This part asks at which thickness of a film with (0001) faces the density of states near the Fermi level of Ti (hcp) comes to 1.43 states/eV per atom, with a tolerance of 0.02 states/eV per atom. To answer this, calculations were run with PBE in VASP. Only a fixed set of settings is available for the runs, namely 7, 11.6, 16.2 and 20.9 Å.

The first run, at 11.6 Å, gives 1.50 states/eV per atom. The value is above the target. Since a single run does not show the direction, a second run at 7 Å is needed, and it gives 2.16 states/eV per atom.

This moved away from the target, so the next run goes in the other direction, to 20.9 Å. This gives 1.37 states/eV per atom. The results at 11.6 Å and 20.9 Å are on either side of the target. The next run is therefore at 16.2 Å, between them, and gives 1.43 states/eV per atom. This result is close enough to the target of 1.43 states/eV per atom, and the search stops after four runs.

Below, the runs are shown together in one table, in the same order as they were carried out.

```
thickness (Å)  DOS within 0.2 eV of the Fermi level (states/eV per atom)
11.6                                                                1.50
7                                                                   2.16
20.9                                                                1.37
16.2                                                                1.43
```